**Going through crystals that contain calcium to hit a chosen transverse speed of sound**

The question is which of 10 crystals that contain calcium reaches a transverse speed of sound of 2.2 km/s, give or take 0.1 km/s. Each candidate gets its own MACE-MPA-0 calculation in MACE 0.3.16. The table below gives the mean atomic mass for all candidates, known in advance.

```
candidate,mean atomic mass (u)
Ca4SeCI2 (C2/m),63.14
CaNbAsO6 (P312),33.77
Ca2LaRuO6 (R-3),41.61
Sr3CaPtO6 (R-3c),54.00
Ca3MgSe4 (Imm2),57.55
CaB6 (Pm-3m),14.99
Ca2GaAgTe4 (I-42m),96.02
Cs4CaPb3Br12 (Im-3m),107.61
Ca2TiTaO6 (Fm-3m),40.50
CaHfTiPbO6 (Pm),56.96
```

So to pick the next candidate, we lean on what earlier results show for crystals that contain calcium: those with a higher mean atomic mass mostly have a lower transverse speed of sound.

Our first calculation is for CaHfTiPbO6, and it gives 2.6 km/s. Too high. Next is Ca3MgSe4, whose mean atomic mass is higher at 57.55 u, and it gives 2.1 km/s. So the search stops here: this crystal is the one, found after two runs.